# Which pressure gives Rh (fcc) the wanted volume per atom

The question is at which pressure the volume per atom of Rh (fcc) reaches 13.682 Å³, within 0.050 Å³. I answered it with r2SCAN calculations in VASP. Runs are possible only at 0, 5, 10, 15 and 20 GPa.

At 0 GPa, the first run gives 13.773 Å³. The value so far is too high. Since pressure lowers the volume per atom, the next run was 10 GPa, which gave 13.332 Å³. The results at 0 GPa and 10 GPa bracket the target. At 5 GPa, between them, the value is 13.541 Å³. There is no setting that meets 13.682 Å³ within the tolerance. The results for the neighbouring settings 0 GPa and 5 GPa lie on either side of it, and neither is close enough. 0 GPa is the closer one, at 13.773 Å³. Joining the two results with a straight line gives about 2.0 GPa for the target.